Using Quantum ESPRESSO with PBE, we search for the thickness of a film with (110) faces at which CdO (zinc blende) has an electron affinity of 5.30 eV, to within 0.03 eV. Runs can be done at 3.6, 7.3, 10.9 and 14.6 Å, but not at any setting in between or beyond.

We start at 10.9 Å and get 5.22 eV.

That is too low, and one run does not show which way to go, so a second run is made at 3.6 Å. It gives 4.67 eV.

The last step went the wrong way, so the next run is at 14.6 Å, on the other side. It gives 5.32 eV.

This run at 14.6 Å, with 5.32 eV, is close enough to 5.30 eV, and the search ends here after three runs.